## Exercise: finding a target heat capacity at 300 K among crystals that contain ruthenium

In this exercise, the heat capacity at 300 K of 14 crystals that contain ruthenium is calculated one candidate at a time, using PET-OMAD-S in UPET, until one comes within 0.10 J/(K·mol of atoms) of 21.06 J/(K·mol of atoms).

Each candidate is listed below together with its mean atomic mass, which is known in advance.

```
candidate   structure  mean atomic mass (u)
TiNiRuSi2       I-4m2                  52.8
RuWN           P4/nmm                  99.6
Sc2CuRu        P4/mmm                  63.6
Ga2CoRu        P4/mmm                  74.9
PtRu3      Cu3Au type                 124.6
LuRu2Sn       Heusler                 124.0
V2RuW         Heusler                  96.7
LiAl2Ru       Heusler                  40.5
TaCo2Ru        P4/mmm                 100.0
ZrRu        CsCl type                  96.1
RuP4           P2_1/c                  45.0
RuP2             Pnnm                  54.3
Ir3Ru      Cu3Au type                 169.4
TiNbRu6        P4/mmm                  93.4
```

For crystals that contain ruthenium, previous calculations suggest that the mean atomic mass and the heat capacity at 300 K tend to rise together. We choose the next candidate on that basis.

We start with LuRu2Sn. Its heat capacity at 300 K is calculated to be 24.31 J/(K·mol of atoms).

This is too high, so the next candidate should have a lower mean atomic mass: RuP4, with 45.0 u. It gives 20.50 J/(K·mol of atoms).

A straight line through the last two results puts the target at a mean atomic mass of about 56.6 u. Of the remaining candidates, RuP2 comes nearest (54.3 u), and it gives 20.99 J/(K·mol of atoms).

This crystal meets the requirement, so no further candidates need to be checked.